The question was at which shear strain between [010] and [100] the mean nearest-neighbour distance of RuW3 (P2/m) would be 2.666 Å, with a tolerance of 0.001 Å. It was answered by runs with PBEsol in CP2K. The available settings were limited to 0, +1.2, +2.4 and +3.6 %, and no runs were made at other values.

The search began at 0 %, where the calculation gave 2.677 Å.

At the outermost setting, the first run had returned a value above the target. The search continued on the one remaining side with +1.2 %, which gave 2.673 Å.

From the last two runs, a linear estimate placed the target at roughly +3.3 %. The nearest setting available was +3.6 %, which gave 2.657 Å.

The straight line through the two most recent results crossed the target near +2.3 %. At +2.4 %, the nearest available setting, the result was 2.666 Å.

This was within the tolerance, and the search ended.